We search 12 crystals that contain sulfur for a formation energy of -1.417 eV/atom. The tolerance is 0.030 eV/atom. Candidates are calculated one after the other with PBE in CP2K 2026.2. The table lists the mean atomic mass of each candidate, which is already known.

| candidate | structure | mean atomic mass (u) |
|---|---|---|
| Hg4SeS3 | C2/m | 122 |
| HfSnS4 | I4_1/a | 71 |
| GeBiSbS4 | I-4m2 | 76 |
| HfSnS4 | R-3m | 71 |
| GaGeBiS4 | I-4m2 | 69 |
| V4GaS8 | F-43m | 41 |
| Ti2InS4I | P4/mmm | 58 |
| Cd3Se2S | P3m1 | 88 |
| CdHgTeS | R3m | 118 |
| Rb4MoSe3S | R3m | 79 |
| Zn5Te2Se2S | Cm | 77 |
| TiS | R-3m | 40 |

Among crystals that contain sulfur, those with a higher mean atomic mass mostly have a higher formation energy, according to earlier results. The search uses this trend. The search begins with Ti2InS4I, which gives -0.774 eV/atom. Too high, so a crystal with a lower mean atomic mass is tried: TiS, at 40 u, which gives -1.399 eV/atom. The result is close enough to -1.417 eV/atom, so this is the crystal looked for.